Si3Ge4C (P3m1): finding the thickness of a film with (11-20) faces that gives a chosen mean nearest-neighbour distance

We seek the thickness of a film with (11-20) faces at which the mean nearest-neighbour distance of Si3Ge4C (P3m1) comes to 2.165 Å, within 0.003 Å. Each run is a calculation with PET-OMAD-S in UPET. Calculations can be run only at the settings 3.8, 5.7, 7.6 and 9.5 Å.

The search starts at 9.5 Å, where the value is 2.217 Å. The opening run sat at one end of the range of settings. Its value is too high. This leaves only the settings on one side. The search continues with 7.6 Å, which yields 2.210 Å. The direction was right, but the step was too short. At 5.7 Å, further along, the value is 2.207 Å. The target is still ahead. The next setting, 3.8 Å, gives 2.167 Å. This meets the target of 2.165 Å within the tolerance. The search stops after four runs.